Task: among 13 crystals that contain antimony, find one with a minimum direct gap of 1.378 eV, within 0.080 eV. Method: r2SCAN. Program: VASP. One candidate per run. Before these calculations, the structures had been relaxed with PBEsol. For every candidate, the mean atomic mass is known in advance. It is listed below.

| candidate | structure | mean atomic mass (u) |
|---|---|---|
| InPb2SbO6 | P4/mmm | 75 |
| Al4Ga4SbAs7 | Pm | 65 |
| AlIn2SbAs2 | Imm2 | 88 |
| Al3Ga2Sb2As3 | Cm | 69 |
| Al5Sb2AsN2 | C2 | 48 |
| CaTaSbO6 | F-43m | 49 |
| ScNiSb | half-Heusler | 75 |
| Cs5Sr2Sb3 | I4/mmm | 121 |
| AlIn4Sb5 | R3m | 110 |
| K2TiSb2S6 | P-3 | 51 |
| Ta3SbO10 | Pmm2 | 59 |
| LiSbSO | R3m | 44 |
| GaInSbP | P3m1 | 84 |

The choice uses a trend seen before in crystals that contain antimony. Crystals of this kind with a higher mean atomic mass mostly have a smaller minimum direct gap.

1. The search starts with LiSbSO. Result: 2.263 eV.
2. This is too high. The next choice is Al3Ga2Sb2As3, whose mean atomic mass is higher, at 69 u. It gives 1.365 eV.

This crystal meets the target. The search is complete.